Which of the crystals of four elements has the wanted band gap

Which of 8 crystals of four elements has a band gap of 3.3 eV, within 0.1 eV? Candidates are calculated one at a time with HSEsol in VASP 6.6.1. No relaxation was part of these runs. The structures had already been relaxed with PBEsol.

Already available for every candidate is the mean atomic mass, listed here.

```
candidate,structure,mean atomic mass (u)
AlIn2Cu3O6,P-3m1,45.3
SiGeSn2O8,Immm,38.8
Na2TiMoO6,R3,28.6
NbVAs2Cl2,P2/m,60.8
NaTi2BiO6,C2/m,42.4
InCuW2O8,P2,56.2
MgCu2SnS4,I-4,49.8
Zr2HfTiO8,Amm2,44.7
```

Among crystals of four elements, a higher mean atomic mass has mostly gone with a smaller band gap in earlier results, so the choice is made with that in mind.

The search starts with AlIn2Cu3O6, whose band gap comes out at 1.8 eV.

The result lies below the target, so the search moves to a lower mean atomic mass. SiGeSn2O8, at 38.8 u, gives 3.2 eV.

This is the crystal we were looking for, so the search stops here.